The Young's modulus as a search criterion across crystals that contain magnesium

The goal is a Young's modulus of 157 GPa, within 8 GPa. We test 15 crystals that contain magnesium one by one, using PBEsol in the unnamed plane-wave code. For each candidate, the volume per atom is known from earlier calculations. The values are as follows.

| candidate | structure | volume per atom (Å³) |
|---|---|---|
| MgZnAl2Ga2O8 | Imm2 | 9.94 |
| LiMg4B3N6 | Im-3m | 10.35 |
| Mg2TaO3 | P-3m1 | 9.67 |
| MgCu3O4 | P4/mmm | 9.18 |
| Mg3Si2GeP3N3 | P31m | 16.04 |
| MgAg2SnTe3S | Cc | 29.89 |
| Mg2Si2AsP3 | C2 | 21.31 |
| MgHg4S5 | I-4m2 | 24.75 |
| NaMgBO3 | C2/c | 9.98 |
| Mg2ZnCdTe4 | P3m1 | 32.19 |
| Mg3ZnCd2Te6 | P31m | 32.65 |
| MgCd3Se2S2 | P3m1 | 25.83 |
| SrMg2AlIn | I4mm | 26.21 |
| Mg2AlAgTe4 | I-42m | 31.59 |
| Mg3ZnO4 | P-43m | 11.88 |

In earlier results for crystals that contain magnesium, a lower Young's modulus mostly comes with a larger volume per atom. Candidates are chosen with this in mind.

A first calculation, for MgCd3Se2S2, gives 44 GPa. Since this is too low, a crystal with a smaller volume per atom is taken next: Mg3ZnO4, with a volume per atom of 11.88 Å³, which gives 118 GPa. Below the target, the search moves to a smaller volume per atom and takes MgCu3O4 (9.18 Å³). This gives 155 GPa. The tolerance is met. The search is complete after three runs.